### Screening crystals that contain chromium by net spin moment per atom

Search over 10 crystals that contain chromium for a net spin moment per atom of 0.76 μB, within 0.03 μB. One TPSS calculation per candidate, run in VASP. The calculations used structures previously relaxed with PBE. From earlier calculations, the density of states near the Fermi level of each candidate is known:

```
candidate,DOS within 0.2 eV of the Fermi level (states/eV per atom)
CrCd2O4 (I4/mmm),0.32
Ti4Cr2CN (P-3m1),0.60
Hf2CrN3 (I4/mmm),0.35
CrHg2O4 (I4/mmm),0.31
Cr2AsP (Pmn2_1),0.87
CrCo2Si (Heusler),0.51
Cr3Fe3Pb2 (P-6m2),0.52
CrBrCl (P4/nmm),1.41
Cr3In2Fe3 (P-6m2),0.71
Na2CrO2 (Immm),0.41
```

Earlier results for crystals that contain chromium show that those with a higher density of states near the Fermi level mostly have a larger net spin moment per atom. This guides the choice of the next candidate.

The search starts at Hf2CrN3, which gives a net spin moment per atom of 0.41 μB. To bring the value up, Cr3In2Fe3 is chosen for its higher density of states near the Fermi level (0.71 states/eV per atom). Result: 0.78 μB. The result is close enough to 0.76 μB, and the search ends with this crystal.